For Cu3Ir (Cmmm), the volume per atom depends on the pressure. Runs with LDA in SIESTA find the pressure that gives 11.837 Å³, within 0.030 Å³. Runs are possible only at 0, 4, 8 and 12 GPa.

The first run, at 12 GPa, gives 11.502 Å³. Result so far: too low. From physics, pressure lowers the volume per atom. The search therefore continues with 8 GPa, which gives 11.673 Å³. From the last two runs, a straight line puts the target at about 4.2 GPa. At 4 GPa, the closest setting, the run gives 11.853 Å³. The result is close enough to the target. No further run is needed.